**Which biaxial strain in the (0001) plane brings the volume per atom of MgZn3O4 (P3m1) to a set value?**

You vary the biaxial strain in the (0001) plane for MgZn3O4 (P3m1) until its volume per atom comes to 12.15 Å³ within 0.03 Å³. The calculations run in the unnamed code with PBE. Only the settings -2.4, -1.2, 0, +1.2 and +2.4 % are available for runs.

At 0 %, the first calculation yields 12.29 Å³.

The current value is too high. From physics we know that stretching a crystal usually gives it more volume, so -1.2 % is the sensible next choice. It yields 12.14 Å³.

That meets the target within the tolerance. The search ends here, after two runs.

An interpolation between the runs puts exactly 12.15 Å³ at about -1.12 %.